## Adjusting strain along [100] under uniaxial stress to reach a given mean nearest-neighbour distance in ZrHfTiN3 (Imm2)

For ZrHfTiN3 (Imm2), the strain along [100] under uniaxial stress giving a mean nearest-neighbour distance of 2.2099 Å, within 0.0008 Å, is located through SevenNet-l3i5 calculations in SevenNet. Runs are possible only at -1.5, -0.75, 0, +0.75 and +1.5 %.

Run 1 is at 0 %: 2.2058 Å.
The current value is too low, and stretching a crystal usually moves its atoms apart. The search therefore moves to +0.75 %. The result there is 2.2100 Å.
The result lies within the tolerance, and no further runs are needed.
By interpolation, the setting for exactly 2.2099 Å is about +0.732 %.